Adjustment of pressure to reach a set lattice parameter a for AgBiO2 (P4mm)

The question was at which pressure the lattice parameter a of AgBiO2 (P4mm) would be 4.0260 Å, with a tolerance of 0.0020 Å. It was answered by runs with PBE+D3(BJ) in GPAW. The available settings were limited to 0, 1.5, 3, 4.5 and 6 GPa, and no runs were made at other values.

A first calculation at 0 GPa yielded 4.0596 Å. 3 GPa was tried next and gave 4.0424 Å. It had been chosen because the value was too high and because pressure usually shortens the lattice parameters. The straight line through the two most recent results crossed the target near 5.9 GPa. At 6 GPa, the nearest available setting, the result was 4.0264 Å. This was within the tolerance, and the search ended.